## Locating, among crystals of space group P-3m1, a crystal of given density

The question here is which of 12 crystals of space group P-3m1 has a density of 2.45 g/cm³, to within 0.30 g/cm³. I calculated the density of the candidates one after another with MACE-MPA-0, using MACE. The candidates and their known mean atomic masses are shown in the table below.

```
candidate   mean atomic mass (u)
Mg3As2                      44.6
Al2Ni                       37.6
CoNiAs2                     66.9
WMo3N4                      66.0
In3Pd2                     111.5
Li2GaInO4                   32.8
Ti4In2SiO                   58.1
Rb3I2Br                     98.4
HfVWC3                      74.9
LiPS2                       25.5
Ba3Nb2SnO9                  57.4
GaIn3Cu4O8                  49.8
```

For crystals of space group P-3m1, previous results indicate that the density is mostly higher when the mean atomic mass is higher. This guided my selection.

I started the search with WMo3N4, whose density came out as 11.03 g/cm³. Since the result is above the target, the next candidate was LiPS2, with a lower mean atomic mass of 25.5 u. This gave 2.50 g/cm³. The crystal thus meets the criterion, and the search was complete after two runs.